**Locating a target formation energy within a set of crystals of space group Fm-3m**

The aim was to identify, among 13 crystals of space group Fm-3m, a crystal whose formation energy is -2.3289 eV/atom to within 0.1000 eV/atom, with each candidate calculated in turn by PBEsol in GPAW. From earlier calculations, the mean nearest-neighbour distance is available for all candidates. These values are listed below.

```
candidate   mean nearest-neighbour distance (Å)
K2TaBr6                                    2.79
Sr2HfPbO6                                  2.23
K3GaF6                                     2.21
Sr2RuBiO6                                  2.17
Ta3Nb                                      2.84
Na3ScF6                                    2.20
Cs2SnPbBr6                                 3.13
Na3InF6                                    2.26
InTl2BiF6                                  2.49
K3MoBr6                                    2.89
CdPt7                                      2.79
Ba2TaAsO6                                  2.19
K2InBiI6                                   3.32
```

For crystals of space group Fm-3m, earlier results indicate that the formation energy is mostly higher where the mean nearest-neighbour distance is larger. We use this to guide the choice. For the first candidate, K3GaF6, the calculation gives -2.7847 eV/atom. Since the result falls short of the target, we moved to a larger mean nearest-neighbour distance and calculated Na3InF6 (2.26 Å), obtaining -2.5588 eV/atom. Being too low, this led us to a candidate with a larger mean nearest-neighbour distance, namely InTl2BiF6 (2.49 Å), for which the calculation gives -1.8540 eV/atom. The search therefore concludes without finding a suitable crystal. According to the guiding rule and the values obtained so far, the mean nearest-neighbour distance of the wanted crystal should lie between 2.26 Å and 2.49 Å, but every untried candidate lies outside this window. The nearest value, -2.5588 eV/atom, was found for Na3InF6.